The question here concerns BaHfTi2O6 (R32): for what pressure is its lattice parameter c equal to 13.15 Å, within 0.02 Å? I address it with PBEsol, as implemented in VASP. Calculations are available only at the following settings: 0, 3, 6 and 9 GPa.

At 0 GPa, the starting point, the result is 13.30 Å. The value so far is too high. Since pressure usually shortens the lattice parameters, I move to 6 GPa, which gives 13.03 Å.

A straight line through the last two runs reaches the target at about 3.3 GPa. The nearest available setting is 3 GPa, and there I obtain 13.16 Å. This lies within the tolerance of the target, so I end the search here, after three runs.